Search over 13 crystals of space group Imm2 for a volume per atom of 11.38 Å³, to within 0.60 Å³. Calculations: MACE-MPA-0 in MACE, one crystal at a time. Candidates with their known mean atomic mass:

| candidate | mean atomic mass (u) |
|---|---|
| W3Si5Ge | 85 |
| BaTiSnPbO6 | 61 |
| Ga5Sb4N | 85 |
| ZnAl2In2CdO8 | 42 |
| CoNiPtSi6 | 53 |
| AlGaTlP3 | 66 |
| SrHfAl2O6 | 42 |
| Cu2SiTe3 | 90 |
| TaWMo2Si4Ge4 | 80 |
| In3SbAsP | 95 |
| Cd5SeS4 | 77 |
| MoSi2C3 | 31 |
| Ga2In3AsN4 | 61 |

Within crystals of space group Imm2, earlier results suggest that a higher mean atomic mass mostly means a larger volume per atom. Candidates picked with that in mind. Run 1: Cd5SeS4, with a volume per atom of 27.03 Å³. Since the last result is too high, tried MoSi2C3 (a lower mean atomic mass, 31 u) and got 11.47 Å³. Match found: this is the crystal that was looked for. Search closed.